At which biaxial strain in the (010) plane does the mean nearest-neighbour distance of WMo3S8 (Imm2) reach 2.4111 Å, within 0.0020 Å? Calculations with PBE+D3(BJ) in VASP 6.6.1 answer this. Calculations are available only at -1.5, 0, +1.5 and +3 %.

A first run at 0 % yields 2.4001 Å. +3 % comes next and gives 2.4209 Å. It was chosen because the value so far is too low and stretching a crystal usually moves its atoms apart. The last two runs, joined by a straight line, point to about +1.6 %. At +1.5 %, the nearest available setting, the value is 2.4101 Å. That lies close enough to the target of 2.4111 Å, and the search stops here.